AlAs (wurtzite): setting the minimum optical phonon frequency by way of the biaxial strain in the (10-10) plane

For AlAs (wurtzite), where does the minimum optical phonon frequency hit 26 cm⁻¹, to within 1 cm⁻¹, as we vary the biaxial strain in the (10-10) plane? We find out with GFN1-xTB in tblite. What we have to work with is a fixed set of settings, namely -3, -2, -1 and 0 %.

First we try 0 %. That gives 38 cm⁻¹. The first run lay at the limit of the available settings, and its value is too high. Of the settings left, -2 % is taken next. The result is 26 cm⁻¹. That is within the tolerance of the target, so the search stops here.